**Setting the strain normal to the plane of Zn4Cd2SnPbTe8 (Pm) by biaxial strain in the (010) plane**

At what biaxial strain in the (010) plane does the strain normal to the plane of Zn4Cd2SnPbTe8 (Pm) reach 2.0 %, within 0.2 %? Calculations with PBE in VASP answer this. Only -2.4, -1.2, +1.2 and +2.4 % are open to calculation.

At +2.4 %, the result is -1.6 %. So far the result is too low. We know that a crystal that is stretched in a plane usually gets thinner across it. That points to +1.2 %, which gives -0.9 %. By a linear estimate, the target lies at about -3.8 %. The closest available setting is -2.4 %, and it gives 1.9 %. Close enough to the target of 2.0 %. The search ends after three runs.